At which biaxial strain in the (0001) plane does the mean nearest-neighbour distance of GaFe3 (P6_3/mmc) reach 2.549 Å, within 0.001 Å? Calculations with CHGNet 0.3.0 in the chgnet package answer this question. Only the following settings are available for the runs: -1.5, 0, +1.5 and +3 %.

Starting at 0 %, the calculation yields 2.520 Å. Because stretching a crystal usually moves its atoms apart, a value that is too low calls for a move toward +3 %. The run there gives 2.551 Å.

Since the results at 0 % and +3 % bracket the target, +1.5 % is tried next and gives 2.549 Å. That is close enough to 2.549 Å, so the search stops after three runs.